Which of 8 crystals of three elements has a Young's modulus of 221 GPa, within 6 GPa? The Young's modulus is calculated with SevenNet-l3i5 in SevenNet, one candidate at a time.

Earlier calculations give the following volumes per atom for the candidates.

| candidate | structure | volume per atom (Å³) |
|---|---|---|
| CaCdF4 | C2/m | 13.9 |
| Ti2GeO6 | C2 | 18.4 |
| ZnSiO3 | R32 | 9.2 |
| NiPdTe4 | C2/m | 24.2 |
| NbCoSi | half-Heusler | 15.1 |
| Mg2SnS3 | Immm | 20.2 |
| LuYF6 | P2/m | 14.5 |
| LiAlO2 | R-3m | 8.3 |

Guide for the choice: in earlier results for crystals of three elements, the Young's modulus was mostly lower where the volume per atom was larger.

We start with Ti2GeO6 and obtain 36 GPa. The result is below the target. We move to a smaller volume per atom and take LiAlO2 (8.3 Å³), which gives 224 GPa. This crystal is the one sought, and the search ends here.